Finding the biaxial strain in the (0001) plane that gives Ni3S2 (R32) the wanted mean nearest-neighbour distance

We need the biaxial strain in the (0001) plane that brings the mean nearest-neighbour distance of Ni3S2 (R32) to 2.17 Å, within 0.01 Å. Runs are made with MACE-MPA-0 in MACE 0.3.16. The calculations cover -3, -1.5, 0, +1.5 and +3 %. No other settings are available.

Start at 0 %. Result: 2.23 Å. The value so far is too high. Since stretching a crystal usually moves its atoms apart, the next setting is -1.5 %. It gives 2.20 Å. The last two points, joined by a straight line, hit the target near -3.0 %. Next run: -3 %. Result: 2.17 Å. This falls within the tolerance, and the search is done.